# Searching among crystals of four elements for a chosen volume per atom

Among 12 crystals of four elements, I looked for one with a volume per atom of 12.63 Å³ within 0.60 Å³, calculating the volume per atom with MACE-MPA-0 in MACE for one candidate at a time.

The candidates and their known mean atomic masses are shown in the table below.

| candidate | mean atomic mass (u) |
|---|---|
| TaNbCS (Imm2) | 79.5 |
| Al3Ga4InP8 (Pm) | 45.2 |
| CoNi2PdGe4 (Pm) | 71.7 |
| ZrHf2VO8 (Cmmm) | 52.3 |
| Hf2SiGeO8 (Cmmm) | 48.8 |
| YZrCo6B4 (P6/mmm) | 48.1 |
| HfSnSe2S2 (Cm) | 86.5 |
| TaAlSiC (R3m) | 62.0 |
| Mg2ZnCuO4 (Amm2) | 30.2 |
| Sr2ZrHfO6 (Pmm2) | 54.1 |
| Ba3ZrTi2O9 (P4mm) | 49.5 |
| Ge2Sb2Te4Se (Cm) | 108.7 |

For crystals of four elements, previous results indicate that the volume per atom is mostly larger when the mean atomic mass is higher. This guided my selection.

My first calculation was for Ba3ZrTi2O9, giving 14.01 Å³. That is too high. Moving to a lower mean atomic mass, I calculated Al3Ga4InP8, whose mean atomic mass is 45.2 u, and found 21.53 Å³. The calculation for Al3Ga4InP8 departs from the rule of thumb, moving away from the target. Other factors besides the mean atomic mass evidently play a role. I proceeded with the search. With the result too high, I selected Mg2ZnCuO4, which has a lower mean atomic mass of 30.2 u. It yielded 12.74 Å³. This agrees with 12.63 Å³ within the tolerance, so no further candidates needed to be examined.